Finding the volume per atom that gives BeS (rock salt) a target pressure

Task: find the volume per atom at which the pressure of BeS (rock salt) reaches 0.1 GPa, within 0.5 GPa. Each run calculates the pressure with r2SCAN in VASP. Each run must use one of the following settings: 12.07, 12.398, 12.817 and 13.19 Å³.

A first run at 12.817 Å³ yields −3.2 GPa. With the value too low, the search moves toward 12.07 Å³ because a smaller volume means a higher pressure. That run gives 3.6 GPa. From a straight line through the last two results, the target lies near 12.45 Å³. At 12.398 Å³, the closest available setting, the result is 0.3 GPa. That is close enough to 0.1 GPa, and no further runs are made.